The target is an effective electron mass of 0.16 mₑ, with a tolerance of 0.01 mₑ, among 12 crystals of space group P-3m1. Each candidate is calculated separately with PBE in GPAW.

The table lists the band gap for each candidate, as obtained in earlier calculations.

| candidate | band gap (eV) |
|---|---|
| Mg2PbSe3 | 1.02 |
| RbAgBr2 | 2.17 |
| Al2GaF9 | 5.82 |
| BaSrMg4Sb4 | 0.90 |
| KInBr2 | 2.70 |
| SrMg2CdH8 | 1.79 |
| BaNa2S2 | 2.92 |
| LaLuAl2O6 | 3.20 |
| RbAgCl2 | 2.52 |
| Ag3I2Br | 0.77 |
| Ba2SrHf3O9 | 3.59 |
| ZrHf2O6 | 3.53 |

In earlier results for crystals of space group P-3m1, the band gap and the effective electron mass mostly rise together. A larger band gap therefore points to a larger effective electron mass, and that guides the choice.

For BaSrMg4Sb4, the first candidate, the result is 0.35 mₑ. Too high. The next candidate is Ag3I2Br, whose band gap is smaller at 0.77 eV, and it gives 0.17 mₑ. That matches the target within the tolerance, so the search stops with this crystal.